The question was at which biaxial strain in the (110) plane the density of Cr3Si (Pm-3n) would reach 7.03 g/cm³, within 0.02 g/cm³, and we answered it with r2SCAN calculations in VASP. Only the settings -2, -1, 0, +1 and +2 % are admissible for the calculations.

We opened with a run at 0 %. It returned 6.83 g/cm³. At this point the value was too low. We knew that stretching a crystal usually lowers its density, so we moved to -1 %, which gave 6.93 g/cm³. A straight line through the last two runs reached the target at about -2.0 %. The nearest setting available was -2 %, and it gave 7.02 g/cm³. That was within the tolerance, so we stopped there.